I ask at which pressure the lattice parameter c of Sn3Se2S (P-3m1) reaches 9.983 Å, within 0.010 Å, and answer this with PBEsol calculations in GPAW. Calculations were feasible at 0, 1.5, 3 and 4.5 GPa and at no other setting.

I begin at 0 GPa, where I find 10.161 Å. At this point my result was too high. It is known that pressure usually shortens the lattice parameters, so the next setting I chose was 1.5 GPa, and it yielded 10.067 Å. A straight line through the last two runs reaches the target at about 2.8 GPa. The nearest available setting is 3 GPa, which gives 9.981 Å. The result agrees with 9.983 Å within the tolerance, which concluded the search. In total I made three runs.